## The pressure at which Sr2CeWS6 (P4/mmm) attains a chosen mean nearest-neighbour distance

For Sr2CeWS6 (P4/mmm), we searched for the pressure that brings the mean nearest-neighbour distance to 2.63 Å, allowing a deviation of 0.01 Å, using SevenNet-0 as implemented in SevenNet 0.13.0. Runs are available at 0, 2, 4 and 8 GPa and at no other settings.

At 4 GPa, the starting point, the result is 2.59 Å. The value so far is too low. Since pressure usually brings the atoms closer together, the next run moved to 2 GPa, which gave 2.61 Å.

The linear estimate based on the last two runs is about 0.0 GPa. Running at 0 GPa, the nearest setting on offer, gives 2.63 Å. This meets the target of 2.63 Å within the tolerance, which concludes the search.